Our task is to find the biaxial strain in the (010) plane at which Mg3Al2N4 (C2/c) has a minimum direct gap of 2.909 eV, within 0.007 eV. We shall do this by running PBEsol calculations in VASP 6.6.1. We are limited to a fixed set of settings here, namely -2.25, -1.5, -0.75 and 0 %, so no other values can be chosen.

We begin at 0 %, which gives 2.779 eV.

Our first run sat at one end of the range of settings, and the value it gave was too low. The only way forward is towards the other end, so we try -1.5 % next and obtain 2.867 eV.

Fitting a straight line to the last two runs puts the target at about -2.22 %. Running at the nearest available setting, -2.25 %, we obtain 2.910 eV.

That falls within the tolerance, and the search is complete.

Here, in order, is the full list of runs that we have just worked through.

```
strain (%)  minimum direct gap (eV)
0                             2.779
-1.5                          2.867
-2.25                         2.910
```